We sought the crystal among 10 crystals of space group Cc whose mean nearest-neighbour distance is 1.912 Å, within 0.030 Å. The mean nearest-neighbour distance was calculated for one candidate at a time with SevenNet-l3i5 in SevenNet 0.13.0.

The mean atomic mass of each candidate is already known and is listed below.

| candidate | mean atomic mass (u) |
|---|---|
| BiSbTe3 | 142.71 |
| ZrSi2N4 | 29.06 |
| SiGeN2O | 28.95 |
| Al2GaInSb2As2 | 78.98 |
| HfSiN2O | 50.12 |
| Si2CSO | 23.25 |
| TiSiN2O | 23.99 |
| GaAl3N4 | 25.84 |
| Ga2PbO4 | 58.66 |
| ZrSiN2O | 32.66 |

In earlier results for crystals of space group Cc, crystals whose mean atomic mass is higher mostly have a larger mean nearest-neighbour distance. We rely on this trend when selecting candidates.

1. For the first candidate, ZrSi2N4, the mean nearest-neighbour distance came out as 1.771 Å.
2. Since the value was below the target, we chose a crystal with a higher mean atomic mass. The choice was ZrSiN2O, at 32.66 u, which gave 1.743 Å.
3. With ZrSiN2O, the result moved away from the target. This shows that the mean atomic mass is not the whole story. To raise the result, the next candidate needed a higher mean atomic mass. HfSiN2O, with 50.12 u, gave 1.735 Å.
4. The value for HfSiN2O moved away from the target, which the rule of thumb did not predict. Other factors besides the mean atomic mass are involved. To raise the result, the next candidate needed a higher mean atomic mass. Ga2PbO4, with 58.66 u, gave 1.924 Å.

It is therefore the crystal that was looked for. The search required four runs.